The question for this entry: at which biaxial strain in the (100) plane does the in-plane stress of Cu3PTe4 (I-42m) reach 1.1 GPa, within 0.1 GPa? We answer it with MACE-MPA-0 calculations in MACE 0.3.16. Only -2, -1, +1 and +2 % are available as settings for a run.

Starting point: -2 %, which gives -1.1 GPa. The current result is too low. It helps to recall that more stretching needs more tensile stress. Following that, we moved to +1 %, with a result of 0.6 GPa.

A straight line through the last two runs reaches the target at about +1.9 %. The nearest setting we can use is +2 %, and it gives 1.1 GPa. This is close enough to the target of 1.1 GPa, and the search stops after three runs.